Finding the strain along [111] under uniaxial stress at which the maximum zone-centre phonon frequency without LO shift of Li3Bi (Fm-3m) is 318.3 cm⁻¹, within 1.0 cm⁻¹, took several PET-OMat-S calculations in UPET, which I describe below. Bear in mind that the calculations can be set up at -2.25, -1.5, -0.75 and 0 % and at no other settings.

My starting point was 0 %, and the result there was 309.0 cm⁻¹.

Because the run at the end of the range already gave too low a value, the remaining candidates all lay on one side of it. Of those, -1.5 % was next, and it gave 327.9 cm⁻¹.

The last two runs, joined by a straight line, point to about -0.74 %. I ran the nearest setting available, -0.75 %, which came out at 318.4 cm⁻¹.

Since this lies within the tolerance, the search was complete after three runs.